The aim of this series is to determine at which shear strain between [110] and [001] the mean nearest-neighbour distance of GaAs (zinc blende) reaches 2.443 Å, within 0.001 Å. Calculations with r2SCANh in VASP are used to answer this. Runs are possible at 0, +0.75, +1.5 and +2.25 % and at no other settings.

The initial run was made at 0 % and produced 2.446 Å. The first run used the setting at one end of the range, and its value came out too high. That leaves only the settings on one side, so +1.5 % is tried next. It gives 2.439 Å. A straight line through the last two runs reaches the target at about +0.64 %. The nearest available setting is +0.75 %, which gave 2.443 Å. The tolerance is met, and the search is accordingly closed.

The table below gives the complete record of runs, arranged in the order in which they were made.

| strain (%) | mean nearest-neighbour distance (Å) |
|---|---|
| 0 | 2.446 |
| 1.5 | 2.439 |
| 0.75 | 2.443 |